There are 12 crystals that contain phosphorus to choose from, and the aim is a shear modulus of 39 GPa, within 1 GPa. Each candidate's shear modulus is computed separately at the PET-MAD-S 1.6+D3(BJ) level in UPET. Previous calculations provide the mean nearest-neighbour distance for all of the candidates. These values are given below.

| candidate | mean nearest-neighbour distance (Å) |
|---|---|
| Al6SbAs4P (C222) | 2.44 |
| Al2Ga5As5P2 (R3m) | 2.40 |
| In3SbAsP (Pm) | 2.61 |
| Al2In2SbAs2P (Pm) | 2.49 |
| Al2BAsP2 (I-4m2) | 2.23 |
| GaIn4Sb4P (Cm) | 2.64 |
| Ga5SbAs2P2 (R3m) | 2.41 |
| Al6As5P (P3m1) | 2.42 |
| AlIn4Sb2P3 (R3m) | 2.54 |
| Ga3In2P5 (C2) | 2.39 |
| Al6SbAsP4 (Pm) | 2.39 |
| In4AsP3 (Pm) | 2.55 |

Among crystals that contain phosphorus, a larger mean nearest-neighbour distance has generally gone together with a lower shear modulus in earlier results. The search makes use of this.

The calculation for AlIn4Sb2P3, the first candidate, yields 26 GPa. The value lies below the target, and Al2Ga5As5P2, whose mean nearest-neighbour distance of 2.40 Å is smaller, is tried next. The result is 43 GPa. A linear estimate places the target at a mean nearest-neighbour distance of about 2.43 Å, and the remaining candidate nearest to it is Al6SbAs4P, whose mean nearest-neighbour distance is 2.44 Å. Its result is 39 GPa. After three runs, Al6SbAs4P is found to meet the target of 39 GPa, with 39 GPa.